**Controlling the volume per atom of CuH4Cl2O2 (Pmna) through the pressure**

The aim was to find the pressure at which the volume per atom of CuH4Cl2O2 (Pmna) reached 10.8 Å³ within 0.1 Å³. This was determined from r2SCAN+D3(BJ) calculations in VASP. The grid of settings comprised 0, 2.5, 5 and 7.5 GPa only.

Starting at 0 GPa, we obtained 11.8 Å³.

The result was too high. It is known that pressure lowers the volume per atom. The search therefore moved to 2.5 GPa, and this run gave 10.9 Å³. This agreed with the target of 10.8 Å³ within the tolerance, and no more runs were needed after two runs.